**Search of crystals of four elements for a wanted transverse speed of sound**

To find a crystal among 11 crystals of four elements with a transverse speed of sound of 1.772 km/s (within 0.060 km/s), I calculated candidates one at a time using PET-OMAD-S in UPET 0.3.1.

Earlier calculations give the mean nearest-neighbour distance of every candidate, listed below.

```json
[
  {"candidate": "Hf2TaC2N (P-3m1)", "mean nearest-neighbour distance (Å)": 2.247},
  {"candidate": "AlInSbP (Pmm2)", "mean nearest-neighbour distance (Å)": 2.517},
  {"candidate": "NaTlSb2Se4 (C2/m)", "mean nearest-neighbour distance (Å)": 2.868},
  {"candidate": "Ca2Mg4Bi3Sb (P3m1)", "mean nearest-neighbour distance (Å)": 2.966},
  {"candidate": "MgZnCdTe3 (P6_3mc)", "mean nearest-neighbour distance (Å)": 2.713},
  {"candidate": "AlCu3Rh2O6 (C2/m)", "mean nearest-neighbour distance (Å)": 1.872},
  {"candidate": "Al3GaAs2P2 (Pm)", "mean nearest-neighbour distance (Å)": 2.385},
  {"candidate": "Sr3Zn6Sb2As4 (C2/m)", "mean nearest-neighbour distance (Å)": 2.655},
  {"candidate": "ScAl2In3N6 (Cm)", "mean nearest-neighbour distance (Å)": 1.985},
  {"candidate": "YAg2PS4 (C2/m)", "mean nearest-neighbour distance (Å)": 2.563},
  {"candidate": "Al2In6AsP7 (P3m1)", "mean nearest-neighbour distance (Å)": 2.481}
]
```

The choice is guided by a trend seen in earlier results for crystals of four elements: a larger mean nearest-neighbour distance mostly goes with a lower transverse speed of sound.

For YAg2PS4, the first candidate, the calculation gives 2.113 km/s. To bring the value down, Sr3Zn6Sb2As4 is next, as its mean nearest-neighbour distance is larger (2.655 Å). The result is 2.184 km/s. Against expectation, Sr3Zn6Sb2As4 lands further from the target, which shows that mean nearest-neighbour distance isn't the only factor. Since the result is above the target, I picked NaTlSb2Se4, with a larger mean nearest-neighbour distance of 2.868 Å, and got 1.789 km/s. With that, the search is over, since this crystal meets the target within tolerance.